This section determines which pressure brings the effective hole mass of MgPbS2 (P3m1) to 0.666 mₑ within 0.007 mₑ, using r2SCAN in GPAW. Calculations are available only at 0, 2, 4 and 8 GPa.

The initial run is made at 4 GPa and gives 0.585 mₑ. Since the result is too low and its dependence on the setting is not yet known, a second run follows at 0 GPa. It yields 0.662 mₑ. This meets the target 0.666 mₑ within the tolerance, and no further run is needed.